Sought: the share of As replaced by P that gives AlAs (zinc blende) a refractive index of 2.912, within 0.010. All runs were made with PBE in VASP 6.6.1. No settings other than 0, 25, 75 and 100 % were considered in the calculations.

The value obtained in the first run, at 25 %, is 3.025. This is too high, and the direction cannot be told from one run, so a second run is made at 0 %, giving 3.088. The target is estimated at about 70 % by a straight line through the two latest runs. The nearest setting that can be used is 75 %, and it gives 2.908. The target 2.912 is thereby reached within the tolerance, and no further runs were made.